# Which thickness of a film with (110) faces brings Cs2PbCl6 (Fm-3m) to the target band gap?

Here we search for the thickness of a film with (110) faces at which the band gap of Cs2PbCl6 (Fm-3m) equals 1.35 eV to within 0.01 eV, using PBE in SIESTA 5.4.2. The workflow supports runs at 3.8, 7.6, 11.5 and 15.3 Å and at no other settings.

The starting point is 3.8 Å, with a result of 1.67 eV.

A first run at the outermost setting gave a value that was too high. The only way to go from there is toward the other end, so we tried 11.5 Å next and got 1.35 eV.

With that, the result is within the tolerance and the search is done.